## A wanted lattice parameter b for Ti2TaPd3Ge3 (Amm2) by adjusting the share of Ge replaced by Si

The question is which share of Ge replaced by Si gives Ti2TaPd3Ge3 (Amm2) a lattice parameter b of 11.02 Å, with a tolerance of 0.01 Å. PBEsol calculations in VASP settle it. Only the settings 0, 33.3, 66.7 and 100 % are available for calculation, and no values in between can be run.

First, 66.7 %: the run gives 11.12 Å. Too high, but the direction is not yet clear from a single run. A second run at 0 % gives 11.28 Å. The result moved off, so 100 % is tried on the other side, giving 11.02 Å. Since the result is within the tolerance, the search ends.